This search looked for a crystal among 13 films with (111) faces whose surface energy was 0.7 J/m² to within 0.1 J/m². Each candidate was calculated separately with PBE in GPAW. Values of mean nearest-neighbour distance for each candidate, taken from earlier calculations, were as follows.

```
candidate      crystal structure    film  mean nearest-neighbour distance (Å)
NiCu2(111)              fluorite  12.7 Å                                2.353
In(111)                      fcc   8.3 Å                                3.340
K2Te(111)           antifluorite  19.0 Å                                3.544
Rb2Se(111)          antifluorite  18.4 Å                                3.509
CdF2(111)               fluorite  12.7 Å                                2.370
NbZn3(111)            Cu3Au type   4.5 Å                                2.588
Ni(111)                      fcc   8.1 Å                                2.467
Sr3Ca(111)            Cu3Au type   3.4 Å                                4.176
Fe3Si(111)            Cu3Au type   6.2 Å                                2.505
MnNi3(111)            Cu3Au type   8.2 Å                                2.486
VPt3(111)             Cu3Au type   9.0 Å                                2.640
Rb2TiCl6(111)              Fm-3m   5.9 Å                                2.603
Ti3Ag(111)            Cu3Au type   4.7 Å                                2.761
```

In earlier results for films with (111) faces, a lower surface energy was mostly found where the mean nearest-neighbour distance was larger. This trend guided the search.

1. The first calculation, for K2Te(111), gave 0.1 J/m².
2. Since the last result fell short of the target, In(111) was tried next, as its mean nearest-neighbour distance of 3.340 Å was smaller. It gave 0.3 J/m².
3. The last two results, joined by a straight line, suggested a mean nearest-neighbour distance of about 2.932 Å. The next run was therefore for Ti3Ag(111), at 2.761 Å, and gave 1.6 J/m².

Outcome of the search: no match. Following the results and the rule used to choose candidates, the mean nearest-neighbour distance of the wanted crystal was expected to lie between 2.761 Å and 3.340 Å. No untried candidate was in that window. The closest value, 0.3 J/m², came from In(111).